# A target ionisation energy among films that contain titanium

Which of the 8 films that contain titanium has an ionisation energy of 6.692 eV, within 0.060 eV, is found by calculating candidates in turn with PBE in GPAW with local orbitals.

For each candidate, the band gap is already available from previous calculations:

```
candidate        crystal structure    film  band gap (eV)
TiSiO4(100)                 Pmn2_1   5.7 Å            2.8
ZrTiO4(100)                  I-4m2   5.9 Å            2.5
TiO2(100)                     C2/m  11.7 Å            2.7
TiSnAs2Te2(100)               Imm2   3.6 Å            0.7
TiSnS4(110)                   Imma   7.6 Å            0.6
TiS2(001)                    Fd-3m   4.9 Å            0.7
TiGe2O6(001)                    C2  17.6 Å            3.8
HfTiS4(010)                     Pc  18.6 Å            0.7
```

Earlier results for films that contain titanium show that those with a larger band gap mostly have a higher ionisation energy. This guides the choice of the next candidate.

The first candidate is TiSnAs2Te2(100). Its ionisation energy comes out at 4.756 eV. The last result is too low, so the next candidate has a larger band gap: TiSiO4(100), with 2.8 eV. It gives 7.328 eV. A straight line through the last two results puts the target at a band gap of about 2.3 eV. Of the remaining candidates, ZrTiO4(100) comes nearest (2.5 eV). It gives 6.690 eV. The result is within the tolerance, so this is the crystal that was looked for.